The target is a mean nearest-neighbour distance of 2.7502 Å ± 0.0007 Å for MnFePt6 (P4/mmm). The biaxial strain in the (100) plane is varied, and each setting is evaluated with CHGNet 0.3.0 in the chgnet package. Calculations are available only at 0, +0.5, +1 and +1.5 %.

The first setting tested was 0 %, giving 2.7594 Å. The first run was made at the extreme end of the available settings, and its result was too high. Only settings on one side therefore remain, and +0.5 % was taken next. It gave 2.7548 Å. Joining the last two results by a straight line puts the target at roughly +1.00 %. At +1 %, the nearest available setting, the result was 2.7499 Å. The target of 2.7502 Å is thereby met within the tolerance, and the search was stopped.